## Finding the strain along [0001] under uniaxial stress at which GaIn2AsN2 (P3m1) reaches a target transverse strain

Calculations with PBE in VASP are used to find the strain along [0001] under uniaxial stress at which the transverse strain of GaIn2AsN2 (P3m1) equals 0.3 % to within 0.1 %. Only the settings -2, -1, +1 and +2 % were available for the runs.

The first run, at −2 %, gives 0.6 %.

It is known that a crystal that is stretched in one direction usually shrinks across it. With the present value too high, the next run therefore uses −1 %, which yields 0.3 %. With this value inside the tolerance, the search is complete after two runs.